### Biaxial strain in the (10-10) plane required for a target density of Ti7NbC4 (R3m)

The biaxial strain in the (10-10) plane is sought at which Ti7NbC4 (R3m) has a density of 4.728 g/cm³ within 0.010 g/cm³. Each run is a PBE calculation in Quantum ESPRESSO. The choice of setting is restricted to -2.4, -1.2, 0, +1.2 and +2.4 %.

At 0 %, the first result is 4.875 g/cm³. So far the value is too high, and stretching a crystal usually lowers its density. This points to +1.2 %, which gives 4.803 g/cm³. A straight line through the last two runs reaches the target at about +2.5 %. The nearest available setting, +2.4 %, gives 4.730 g/cm³. The result is within the tolerance, so the search stops here, after three runs.